In this section I try to find which of 10 crystals that contain germanium has a maximum zone-centre phonon frequency without LO shift of 348.43 cm⁻¹ to within 10.00 cm⁻¹, calculating the maximum zone-centre phonon frequency without LO shift of one candidate after another with GFN1-xTB in tblite. The volume per atom of each candidate is already known from earlier calculations and is listed in the table below.

| candidate | structure | volume per atom (Å³) |
|---|---|---|
| Si4Ge3Sn5 | P3m1 | 27.1 |
| Ge3C | P6_3mc | 18.6 |
| Si3Ge5Sn2 | I-4m2 | 24.8 |
| Si4Ge5Pb | I-4m2 | 24.7 |
| TaSi3Ge3C | Cm | 19.0 |
| Si4Ge5Sn | I-4m2 | 24.0 |
| SiGe3Sn6 | R3m | 29.5 |
| NbSi3Ge2C2 | P3m1 | 15.3 |
| Si3Ge7 | Cm | 23.6 |
| Si2Ge | I-4m2 | 22.7 |

Earlier results for crystals that contain germanium show that those with a larger volume per atom mostly have a lower maximum zone-centre phonon frequency without LO shift, and this trend was used to guide the choice of candidates.

I started with Si2Ge, and its maximum zone-centre phonon frequency without LO shift comes out as 432.62 cm⁻¹.

The value is above the target, so the search moves to a candidate with a larger volume per atom. This is Si3Ge5Sn2, whose volume per atom is 24.8 Å³, and it gives 338.38 cm⁻¹.

The last two results give a straight line that reaches the target at a volume per atom of roughly 24.6 Å³, and Si4Ge5Pb, whose volume per atom of 24.7 Å³ is nearest among those left, gives 316.56 cm⁻¹.

The value for Si4Ge5Pb moved away from the target instead of toward it, so the volume per atom is not the whole story, and further candidates were tried. Since the result is too low, I chose a crystal with a smaller volume per atom next, namely Si4Ge5Sn (24.0 Å³), and it gives 343.74 cm⁻¹.

This meets the target of 348.43 cm⁻¹ within the tolerance, so the search ends with this crystal after four runs.